The biaxial strain in the (0001) plane at which Al2AsP (P3m1) reaches a target mean nearest-neighbour distance

We determine the biaxial strain in the (0001) plane at which Al2AsP (P3m1) has a mean nearest-neighbour distance of 2.4300 Å. The tolerance is 0.0010 Å. Calculations use PBE as implemented in VASP 6.6.1. Calculations are available only at 0, +1, +2 and +3 %.

The initial setting is 0 %. It yields 2.4120 Å. The result to date is too low. The next step follows from the fact that stretching a crystal usually moves its atoms apart. Setting +2 % gives 2.4300 Å. The search is complete after two runs, as this result lies within the tolerance.